A series of PET-OMAD-S+D3(BJ) calculations in UPET was undertaken to establish the biaxial strain in the (100) plane at which the mean nearest-neighbour distance of BaZr2PbO6 (Amm2) lies within 0.001 Å of 2.151 Å. Only the settings -3, -2, -1 and 0 % are open to calculation in the present work.

The initial run was made at −1 % and produced 2.147 Å. Because stretching a crystal usually moves its atoms apart, a value that is too low indicates which side of the range to pursue. The run at 0 % was chosen on that basis and yields 2.152 Å. This lies within the tolerance of the target, and the search is concluded after two runs. If the runs are interpolated, 2.151 Å exactly is expected at approximately −0.20 %.